For Ta2Mn2O7 (Fd-3m), we search for the biaxial strain in the (001) plane that gives a volume per atom of 12.54 Å³, within 0.02 Å³, using SevenNet-l3i5 as implemented in SevenNet 0.13.0. We compute this quantity only at -0.8, 0, +0.8 and +1.6 %.

At 0 %, the calculation yields 12.66 Å³.

Because stretching a crystal usually gives it more volume and the present value is too high, we choose −0.8 % as the next setting. It gives 12.54 Å³.

With this value inside the tolerance around the target of 12.54 Å³, the search concludes.